# A target lattice parameter a among crystals of space group I4_1/amd that contain copper

There are 8 crystals of space group I4_1/amd that contain copper to choose from. We look for one with a lattice parameter a of 3.5980 Å, within 0.0800 Å, calculating one candidate at a time with PBE in GPAW 26.7.0. The following table gives the known mean atomic mass of each candidate.

| candidate | mean atomic mass (u) |
|---|---|
| CoCu | 61 |
| SrCu2O2 | 49 |
| CaCu2O2 | 40 |
| CuPt | 129 |
| NiCu | 61 |
| ZnCu2O4 | 37 |
| GaCuSe2 | 73 |
| FeCu | 60 |

Among crystals of space group I4_1/amd that contain copper, a higher mean atomic mass has in earlier results mostly gone together with a smaller lattice parameter a. The search draws on this tendency. A first calculation for FeCu gives a lattice parameter a of 3.6825 Å. The next candidate, CoCu, has a higher mean atomic mass of 61 u, since the last result was too high. It gives 3.6205 Å. This meets the target of 3.5980 Å within the tolerance. The crystal sought has been found after two runs.